# Which strain along [010] under uniaxial stress gives Si2GeN4 (Cc) the minimum direct gap we want?

For Si2GeN4 (Cc), which strain along [010] under uniaxial stress gives a minimum direct gap of 4.957 eV, within 0.004 eV? I find out by running HSE06@PBE calculations in GPAW. All calculations start from structures relaxed with another method, PBE. Keep in mind that the calculations cover just -2.4, -1.6, -0.8 and 0 %. Values in between were not computed.

I start at 0 % and get 4.857 eV. My first run already used a setting at one end of the range, and its value came out too low. That leaves only settings on one side, so I try -0.8 % next. It gives 4.916 eV. The linear estimate from the last two runs is about -1.36 %. I use -1.6 %, the nearest available setting, which gives 4.946 eV. I moved in the right direction but fell short, so the next run is at -2.4 %, further on. It gives 4.956 eV. That is within the tolerance, which ends the search.